## Finding the pressure that gives Al2PN (P-6m2) a chosen density

Using LDA in VASP, we look for the pressure at which Al2PN (P-6m2) has a density of 2.741 g/cm³, give or take 0.010 g/cm³. The workflow can run calculations only at 0, 2, 4 and 6 GPa.

At 0 GPa, the first calculation gives 2.592 g/cm³. The next run uses 4 GPa. It was chosen because the value so far is too low and because pressure raises the density. The result is 2.746 g/cm³.

This meets the target within the tolerance, and the search is complete after two runs. If one interpolates between the runs, 2.741 g/cm³ itself falls at about 3.87 GPa.